For Na2PClO8 (P3), the strain along [0001] under uniaxial stress is varied until the uniaxial stress equals -0.16 GPa within 0.02 GPa. All runs use PBEsol in Quantum ESPRESSO. Runs can be performed at the following settings only: -3, -1.5, +1.5 and +3 %.

First, +3 % is tried, giving 0.26 GPa. So far the result is too high. It is known that more stretching needs more tensile stress. The next setting was therefore +1.5 %, which gave 0.13 GPa. A straight line through the last two runs reaches the target at about -1.8 %. The nearest available setting, -1.5 %, gives -0.09 GPa. A straight line through the two latest results meets the target at about -2.5 %. The setting -3 % is taken as nearest and gives -0.17 GPa. This is close enough to the target. The search was completed in four runs.